The aim was a density of 7.99 g/cm³ for ZnCdW2O8 (P2), to within 0.01 g/cm³, by adjusting the biaxial strain in the (100) plane. The calculations used PET-MAD-S 1.6 in UPET 0.3.1. It should be said that the calculations are restricted to -0.8, 0, +0.8 and +1.6 %.

At 0 %, the calculation gives 7.93 g/cm³. Because stretching a crystal usually lowers its density, and the current value is too low, the appropriate next step is -0.8 %. The run there gives 7.99 g/cm³. The result is within the tolerance, which ends the search after two runs.